# Effect of shear strain between [001] and [110] on the mean nearest-neighbour distance of TaMo (CsCl type)

We want the shear strain between [001] and [110] at which TaMo (CsCl type) has a mean nearest-neighbour distance of 2.720 Å, to within 0.004 Å. The runs below use EAM in LAMMPS. Keep in mind that the calculations are available at 0, +1.8, +3.6 and +5.4 % and at no other settings.

We start at 0 %. This gives 2.790 Å. Starting from an extreme setting, the first result was too high. Settings on that side are exhausted by definition, so we move inward to +1.8 %. The result there is 2.767 Å.

Drawing a straight line through the last two results, the target falls at about +5.5 %. The nearest setting we can use is +5.4 %. It gives 2.719 Å. That meets the target within the tolerance, which ends the search after three runs.

For reference, every run is collected in the following table in the order it was carried out.

| strain (%) | mean nearest-neighbour distance (Å) |
|---|---|
| 0 | 2.790 |
| 1.8 | 2.767 |
| 5.4 | 2.719 |